## Adjustment of pressure to reach a specified Fermi velocity for HfTiN2 (P4/mmm)

The pressure required for the Fermi velocity of HfTiN2 (P4/mmm) to reach 7.89 ×10⁵ m/s, within a tolerance of 0.01 ×10⁵ m/s, is located by a series of PBEsol runs in VASP. No settings other than 0, 2.5, 5, 7.5 and 10 GPa were available for the calculations.

At 0 GPa, a value of 7.68 ×10⁵ m/s is obtained. The value from the first run at an extreme setting was found to be too low, which left settings on one side only. 5 GPa was taken next and gave 7.83 ×10⁵ m/s. The target is estimated at roughly 7.0 GPa by a straight line through the last two points. The calculation is performed at the nearest available setting, 7.5 GPa, giving 7.89 ×10⁵ m/s. The target of 7.89 ×10⁵ m/s is thus met within the tolerance, and no further runs were required.